Which pressure gives Ru2Si (Pnma) the wanted volume per atom

For Ru2Si (Pnma), the pressure that gives a volume per atom of 12.46 Å³, within 0.03 Å³, is sought here with PBEsol in the unnamed plane-wave code. Calculations can be carried out only at the following settings: -2, -1, 0, 0.3, 0.7, 1.5, 3, 5, 7.5 and 10 GPa.

Starting at 0 GPa, the result is 12.86 Å³. Because pressure lowers the volume per atom, a value that is too high indicates which side to search next. The choice is 3 GPa, giving 12.73 Å³.

Drawing a straight line through the last two results points to about 9.23 GPa. At 10 GPa, the nearest setting available, the result is 12.45 Å³. The search is complete, since this value is within the tolerance.